The question is at which biaxial strain in the (010) plane the volume per atom of TaNb5P6 (Imm2) reaches 15.34 Å³, to within 0.04 Å³. We answer it by calculation with PET-OMAD-S in UPET 0.3.1. It is worth stating the constraint explicitly: the only settings available for runs are -2.4, -1.2, 0, +1.2 and +2.4 %.

The first calculation is done at 0 %. It gives 15.55 Å³. The value so far is too high. Since stretching a crystal usually gives it more volume, the next setting should lie on the side this indicates, and so we take −1.2 %, which gives 15.35 Å³. This result is within the tolerance, so the search is finished.